This section describes how I searched for the share of Sb replaced by As at which the volume per atom of BiSb3Te5Se (Cm) equals 31.22 Å³ within 0.20 Å³, with calculations at the PBE+D3(BJ) level in VASP 6.6.1. Only 0, 33.3, 66.7 and 100 % can be used as settings.

The first run, at 100 %, gives 28.06 Å³. The value from the first run, taken at an end of the range, was too low. The settings left to try all lie on the same side of it. Of these, 66.7 % is next, with a result of 29.42 Å³. A linear estimate from the last two points gives about 23 %, so I chose the nearest available setting, 33.3 %. This yields 30.17 Å³. Since the last step did not go far enough, I moved on to 0 % and obtained 31.23 Å³. The value is within the tolerance, so the search was complete after four runs.